Matching a target ionisation energy within films that contain sulfur

To find an ionisation energy of 4.720 eV within 0.060 eV among 9 films that contain sulfur, candidates are calculated one at a time with PBEsol in VASP 6.6.1.

Earlier calculations give the following values of band gap for the candidates.

```
candidate          crystal structure    film  band gap (eV)
MgCdTeS(11-20)                   R3m   4.3 Å            2.6
KCuS2(100)                      Cmcm   8.1 Å            0.3
CuAgS(010)                      Pnma   7.9 Å            1.4
Mg2Zn2SeS3(11-20)               P3m1   7.9 Å            2.7
MgS(11-20)                  wurtzite  18.1 Å            3.3
Hg5TeSe2S2(100)                 Imm2   6.5 Å            0.5
Pb7Se2S5(100)                   C2/m   8.2 Å            1.0
TiAg4S4(100)                   I-42m  11.8 Å            0.9
Zn5Se4S(100)                   I-4m2   4.0 Å            2.4
```

Previous results for films that contain sulfur link a larger band gap mostly to a higher ionisation energy, and the choice is based on this.

The search begins with MgS(11-20), with an ionisation energy of 6.517 eV. A smaller band gap should lower the result, so KCuS2(100) (0.3 eV) is calculated next, giving 4.722 eV. It is thus the crystal sought, identified after two runs.